At which pressure does the band gap of AlGa5As4P2 (R3) reach 1.05 eV, within 0.02 eV? Calculations with PBE in GPAW 26.7.0 answer this. We are restricted to runs at 0, 2, 4 and 6 GPa.

The first run, at 2 GPa, gives 0.83 eV. Too low so far. To learn which way the value moves, we make a second run at 6 GPa, which gives 1.04 eV. So 6 GPa is the setting we were looking for: it gives 1.04 eV, which meets the target, and it took two runs to get there.